The task: find the pressure at which Mg2GeO4 (spinel) has a mean nearest-neighbour distance of 1.8819 Å, to within 0.0010 Å. We compute with optB88-vdW in CP2K. Only 0, 3, 6 and 9 GPa are available as settings for the runs.

The search begins at 0 GPa, which gives 1.8924 Å. The current result is too high. We use the fact that pressure usually brings the atoms closer together and choose 6 GPa as the next setting. This run gives 1.8729 Å. The last two runs, joined by a straight line, reach the target near 3.2 GPa. The run at 3 GPa, the nearest setting, returns 1.8823 Å. The search ends at 3 GPa, where the value of 1.8823 Å meets the target, after three runs.